For HfC (rock salt), the share of C replaced by N that gives a density of states near the Fermi level of 0.281 states/eV per atom, within 0.008 states/eV per atom, is sought here with MS2 in VASP. Calculations can be carried out only at the following settings: 0, 25, 75 and 100 %.

A first run at 25 % yields 0.166 states/eV per atom. This is too low, and one run does not show which way to go, so a second run is made at 75 %. It gives 0.245 states/eV per atom. A straight line through the last two runs reaches the target at about 98 %. The nearest available setting is 100 %, which gives 0.276 states/eV per atom. The search is complete, since this value is within the tolerance.

In order of execution, the runs discussed so far are summarized below.

| share replaced (%) | DOS within 0.4 eV of the Fermi level (states/eV per atom) |
|---|---|
| 25 | 0.166 |
| 75 | 0.245 |
| 100 | 0.276 |